Among 15 crystals of three elements, we seek one whose formation energy is -3.28 eV/atom, within 0.10 eV/atom. Calculations with PBE+U in VASP check the candidates one at a time. For each candidate, the table shows its known mean atomic mass.

```
candidate   structure  mean atomic mass (u)
Eu5Al5Sn        P-6m2                 92.13
Eu4PdSn         F-43m                138.83
LuVO4        I4_1/amd                 48.32
Eu2Al3Hg6        R-3c                144.40
NaMn2O3          R-3m                 30.14
Eu6Al16Pd7      Fm-3m                 72.01
Eu2Pd5Ge4        Cmce                102.41
V2SnO5         Cmc2_1                 37.57
Eu2Ga5Ru3        Ibam                 95.57
Cr8Ag5O16         P-1                 41.77
Eu2MgHg2       P4/mbm                145.88
ScCoF5           Cmcm                 28.41
GdIr4Ge12        Im-3                105.75
EuCuC4         I4/mmm                 43.93
K3V8O17            Cm                 28.46
```

Earlier results for crystals of three elements show a pattern. Those with a higher mean atomic mass mostly have a higher formation energy. This guides the choice of the next candidate.

For Cr8Ag5O16, the first candidate, the formation energy is -1.72 eV/atom. The result is above the target. We turn to a crystal with a lower mean atomic mass: ScCoF5, at 28.41 u. Its result is -3.37 eV/atom. That matches the target of -3.28 eV/atom. The search ends here, after two runs.